We want the share of Cd replaced by Mg at which Cd4HgSe4S (R3m) has a mean nearest-neighbour distance of 2.5649 Å, to within 0.0020 Å. To find it we run PBEsol in VASP at several settings. Only 0, 37.5, 50, 75 and 100 % are available as settings for a run.

The first run, at 100 %, gives 2.5440 Å. Because the first run already used an extreme setting and its value was too low, the search can only move in one direction. We tried 75 % next, which gives 2.5486 Å. Going further in the same direction, we run at 50 % and obtain 2.5636 Å. The result lies within the tolerance, and we stop the search at this point.